Using UPET 0.3.1 and PET-MAD-S 1.6, we sought the strain along [001] under uniaxial stress at which the volume per atom of Si3Bi4O12 (I-43d) comes to 14.486 Å³, with a tolerance of 0.020 Å³. The possible settings are -1.6, -0.8, 0, +0.8 and +1.6 %, and no others.

The run at 0 % comes first and gives 14.398 Å³.

+0.8 % is run next, because the value is too low and stretching a crystal usually gives it more volume. It gives 14.476 Å³. That matches 14.486 Å³ within tolerance, so the search stops here, after two runs.